Among 13 crystals that contain boron, we look for one whose formation energy comes to -0.6535 eV/atom, allowing 0.0400 eV/atom either way. We calculate the formation energy with rev-vdW-DF2 in VASP 6.6.1, one crystal at a time.

The following table gives one value per candidate: its mean nearest-neighbour distance, as found in earlier calculations.

<table>
<tr><th>candidate</th><th>structure</th><th>mean nearest-neighbour distance (Å)</th></tr>
<tr><td>GaBN2</td><td>Amm2</td><td>1.563</td></tr>
<tr><td>InB4Sb5</td><td>R3m</td><td>2.350</td></tr>
<tr><td>Al4B4SbN7</td><td>Pmm2</td><td>1.631</td></tr>
<tr><td>AlGaB2N4</td><td>Pmm2</td><td>1.685</td></tr>
<tr><td>AlB4As2N3</td><td>Cm</td><td>1.598</td></tr>
<tr><td>ScB3N4</td><td>P-6m2</td><td>1.657</td></tr>
<tr><td>AlIn2B3N6</td><td>P3m1</td><td>1.845</td></tr>
<tr><td>AlB3P4</td><td>Pmm2</td><td>1.903</td></tr>
<tr><td>YAlBN3</td><td>P3m1</td><td>1.846</td></tr>
<tr><td>B2AsN</td><td>Pmm2</td><td>1.589</td></tr>
<tr><td>InBN2</td><td>C2/m</td><td>1.626</td></tr>
<tr><td>BSbAs2</td><td>P3m1</td><td>2.318</td></tr>
<tr><td>ScBN2</td><td>Aem2</td><td>1.608</td></tr>
</table>

Let us use what is already known about crystals that contain boron. For these crystals, earlier results show that a larger mean nearest-neighbour distance mostly comes with a higher formation energy, and this helps us decide which candidate to try.

To begin, we calculate AlIn2B3N6 and obtain a formation energy of -0.0220 eV/atom. Since the value exceeds the target, the next candidate should have a smaller mean nearest-neighbour distance. The calculation for GaBN2, whose mean nearest-neighbour distance is 1.563 Å, gives -0.6154 eV/atom. Because this result is within the tolerance, this crystal is the one we were looking for.